# Matching a target mean nearest-neighbour distance within a set of crystals of space group P-3m1

In this exercise, we search 10 crystals of space group P-3m1 for one with a mean nearest-neighbour distance of 2.6272 Å, to within 0.0400 Å. Each candidate is calculated separately with LDA in GPAW.

Each candidate comes with a known mean atomic mass, shown in this table.

| candidate | mean atomic mass (u) |
|---|---|
| BaCd2P2 | 84.82 |
| HgPb2Te3 | 166.30 |
| Zr2HfS6 | 61.48 |
| Ti2Nb4C3 | 55.93 |
| Al5InN6 | 27.81 |
| Bi2SbTe3 | 153.75 |
| Al2PdSn2 | 79.56 |
| HfMoN2 | 75.61 |
| HfPtSe4 | 114.91 |
| Ti3NbAl2C2 | 39.31 |

To choose the next candidate, we use a trend seen in earlier results for crystals of space group P-3m1: those with a higher mean atomic mass mostly have a larger mean nearest-neighbour distance. For HfMoN2, our first candidate, the calculation gives 2.1867 Å. Too low. Next is Bi2SbTe3, whose mean atomic mass is higher, at 153.75 u. Its result is 3.1346 Å. Drawing a straight line through the last two points, we expect the target at a mean atomic mass of about 111.92 u. We pick HfPtSe4, whose mean atomic mass of 114.91 u is nearest, and get 2.5628 Å. The search ends here without a hit. The rule that guided it, combined with what we computed, points to a mean atomic mass somewhere from 114.91 u to 153.75 u. There is no untried candidate in that interval, so we stop. For the record, the closest result was the one for HfPtSe4, at 2.5628 Å.